## Screening crystals of space group Pmmm that contain silicon by their density of states near the Fermi level

The task is to find, among 9 crystals of space group Pmmm that contain silicon, one with a density of states near the Fermi level of 0.412 states/eV per atom (within 0.010 states/eV per atom). Candidates are calculated one by one using LDA in SIESTA. Before the calculations, each structure was relaxed with r2SCAN. The candidates and their known mean atomic mass are as follows.

| candidate | mean atomic mass (u) |
|---|---|
| ZrTi2VSi4 | 43.8 |
| Ti3WSi2Ge2 | 66.1 |
| Ti3NbSi4 | 43.6 |
| Ti3VSi2Ge2 | 49.5 |
| Ti3TaSi2Ge2 | 65.7 |
| NbV3Si4 | 44.8 |
| Zr3NbSi4 | 59.9 |
| Ti3NbSi2Ge2 | 54.7 |
| Ta3NbSi4 | 93.5 |

Earlier results for crystals of space group Pmmm that contain silicon show that those with a higher mean atomic mass mostly have a lower density of states near the Fermi level. We use this to choose the next candidate.

We start with Ti3TaSi2Ge2 and get 0.620 states/eV per atom.

Since the result is too high, we turn to Ta3NbSi4, which has a higher mean atomic mass (93.5 u). It gives 0.415 states/eV per atom.

This crystal meets the target, and we stop.